Which of 9 crystals that contain zinc has a Young's modulus of 37.41 GPa, within 5.00 GPa? The Young's modulus is calculated with SevenNet-l3i5 in SevenNet, one candidate at a time. The formation energy of each candidate is known from earlier calculations and is listed below.

```
candidate    structure  formation energy (eV/atom)
MgZnPt            Imma                       -0.67
ZnNiB           Pmn2_1                       -0.09
ZnGa4CdO8        F-43m                       -1.69
ZnCd3Te2SeS         Pm                       -0.53
Zn6TeS5           P3m1                       -0.72
HfZn4SnO8         P2/m                       -1.88
MgZnSi2O6           R3                       -2.41
Mg2ZnCdSe4      P4/mmm                       -0.81
ZnHgTeSe          P3m1                       -0.36
```

For crystals that contain zinc, earlier results link a higher formation energy to a lower Young's modulus in most cases. The choice of the next candidate follows this trend.

Starting with ZnGa4CdO8, the result is 153.80 GPa. The value is too high. With a higher formation energy of -0.36 eV/atom, ZnHgTeSe is next and gives 38.18 GPa. Its result meets the target of 37.41 GPa within the tolerance, and the search among the crystals ends.